**Determination of the pressure at which Al2SbAs (P4/mmm) attains a specified lattice parameter a**

This record addresses the following question: at which pressure does the lattice parameter a of Al2SbAs (P4/mmm) reach 3.90 Å, within 0.01 Å? The answer is determined by calculations with TPSS in VASP 6.6.1. The search is restricted to the computed settings, namely 0, 1, 2 and 4 GPa.

The first run, at 2 GPa, gives 3.88 Å. As pressure usually shortens the lattice parameters, and the value obtained so far was too low, the search continued with 0 GPa. The result was 3.92 Å.

On a straight line through the last two results, the target lies at approximately 1.0 GPa. At 1 GPa, the closest available setting, the value is 3.90 Å. The search is complete. The setting 1 GPa gives 3.90 Å, within the tolerance.